# Searching for a wanted elastic constant C13 across crystals of three elements

Here we search among 11 crystals of three elements for an elastic constant C13 of 35 GPa. A result within 4 GPa counts as a match. We calculate the candidates one after another with PBEsol in VASP.

The table below lists the volume per atom of each candidate, known from earlier calculations.

| candidate | structure | volume per atom (Å³) |
|---|---|---|
| Pt2IN | P-4m2 | 18.29 |
| CaZn5O6 | R3 | 12.53 |
| MgCuP | P4/nmm | 14.79 |
| BSbO4 | I4_1/amd | 9.08 |
| Mg3TeSe2 | P-3m1 | 22.02 |
| RbCdSb | P4/nmm | 33.15 |
| Zr2TaC3 | I4/mmm | 12.08 |
| Ba2MgS3 | P-3m1 | 26.39 |
| Hg6SeS5 | P3m1 | 26.08 |
| LuY2N3 | P-3m1 | 13.85 |
| GaAlAs2 | P3m1 | 22.81 |

Earlier calculations on crystals of three elements show a trend that guides our choice: crystals of this kind with a larger volume per atom mostly have a lower elastic constant C13.

To begin, we calculate MgCuP and obtain an elastic constant C13 of 76 GPa.

The result is above the target. Moving to a larger volume per atom leads to Mg3TeSe2, whose volume per atom is 22.02 Å³. The calculation gives 34 GPa.

That is within the tolerance, which means we have found the crystal we wanted.